The task here is to find the share of Sn replaced by Si at which the lattice parameter a of KSn3P3 (Pnma) comes to 9.874 Å, within 0.020 Å. We answer it by calculation with PBE in VASP. Only a discrete set of settings can be examined here, namely 0, 33.3, 58.3, 75 and 100 %.

At 58.3 %, the starting point, the result is 9.926 Å. This is too high, and a single run does not tell us in which direction to move, so a second run is made at 75 %. It gives 9.844 Å. Neither 58.3 % nor 75 % gives a result within the tolerance, although the target of 9.874 Å lies between them and they are neighbours among the available settings. Of the two, 75 % is closer, at 9.844 Å. Drawing a straight line between the two results, one reaches the target at about 69 %.